**A crystal with a set ionisation energy among single layers**

Goal: among 11 single layers, one with an ionisation energy of 5.0 eV, within 0.1 eV. Candidates run one by one with PBE+D3(BJ) in GPAW. The input structures are PBE relaxed structures. Each candidate already has a calculated band gap, listed below.

\begin{tabular}{lr}
\hline
candidate & band gap (eV) \\
\hline
Bi2S3 & 1.1 \\
BiSbTe3 & 0.8 \\
Ga3TeSe2 & 1.7 \\
Ga3SeS2 & 2.2 \\
GaTe & 1.4 \\
InTe & 1.2 \\
Bi2Te3 & 0.9 \\
Bi2Te2S & 0.8 \\
Cd2PI & 0.6 \\
GaS & 2.3 \\
AlInCdTe4 & 0.2 \\
\hline
\end{tabular}

For single layers, earlier results link a larger band gap mostly to a higher ionisation energy, which guides the next choice.

Run 1 is AlInCdTe4, with ionisation energy at 4.5 eV. The result is too low, so BiSbTe3 follows, its band gap larger at 0.8 eV. Result 5.0 eV. This crystal lies within tolerance of the target, and the search is complete.